# A target phonon-limited resistivity at 300 K among crystals that contain zirconium

We're looking among 10 crystals that contain zirconium for one with a phonon-limited resistivity at 300 K of 22.6 μΩ cm, give or take 1.0 μΩ cm. Each candidate is calculated with r2SCAN in the unnamed plane-wave code, one after the other. Earlier calculations give us the Drude plasma energy for each candidate. They are collected here:

```
candidate,structure,Drude plasma energy (eV)
ZrTaSi,Fmmm,4.02
Zr2S,P6_3/mmc,2.73
ZrMoSi,Fmmm,3.59
ZrW2,cubic Laves,4.57
ZrCu2Si2,I4/mmm,2.95
Zr2HfN3,P-3m1,8.24
Zr2AlSb3,P-4m2,3.76
Zr2AlSi2,Immm,4.27
ZrNb2C3,P-3m1,5.39
ZrNiSi4,R-3m,3.29
```

So for crystals that contain zirconium, the earlier results suggest a rule: when the Drude plasma energy is higher, the phonon-limited resistivity at 300 K is mostly lower. We use that to pick candidates.

We start with Zr2AlSb3, and its phonon-limited resistivity at 300 K comes out at 30.9 μΩ cm. Since that's too high, we look for a higher Drude plasma energy. For ZrW2 the Drude plasma energy is 4.57 eV, and the result is 11.5 μΩ cm. The linear estimate says a Drude plasma energy of about 4.11 eV. The best match left is ZrTaSi, with 4.02 eV, and it comes out at 26.9 μΩ cm. Fitting a straight line through the last two results gives a Drude plasma energy near 4.17 eV. We pick Zr2AlSi2, at 4.27 eV, the nearest one left, and get 22.6 μΩ cm. This is close enough to the target of 22.6 μΩ cm, so the search can stop with this crystal.